Which of 12 crystals that contain lanthanum has a band gap of 3.57 eV, to within 0.20 eV? Calculations with WC in Elk 10.4.9, one candidate at a time, answer this. Structures were not relaxed in these runs but taken from a prior relaxation with PBE.

For every candidate, the mean atomic mass is known in advance and is listed below.

```
candidate  structure  mean atomic mass (u)
LaPd2As2      I4/mmm                100.32
LaBr3         P6_3/m                 94.66
LaCl3         P6_3/m                 61.31
LaAlO3        I4/mcm                 42.78
LaYO3           P3m1                 55.16
LaRu2As2      I4/mmm                 98.18
LaYCl6           P-6                 55.06
LaAl2BiO6      I-42m                 49.78
La3InSi        Pm-3m                111.93
La3InC         Pm-3m                108.71
LaGePb         P-6m2                139.58
LaI3          P6_3/m                129.90
```

The choice is guided by earlier results for crystals that contain lanthanum, in which candidates with a higher mean atomic mass mostly have a smaller band gap.

We start with LaYCl6, which gives 3.78 eV. This is above the target, so we move to a crystal with a higher mean atomic mass, namely LaYO3 (55.16 u), which gives 3.94 eV. For LaYO3, the result moves away from the target, which the rule of thumb did not lead us to expect. Other factors besides the mean atomic mass must play a part, so the search goes on. Since the value is too high, a crystal with a higher mean atomic mass comes next. That is LaCl3, at 61.31 u, and it yields 3.72 eV. This is the crystal in question, found after three runs.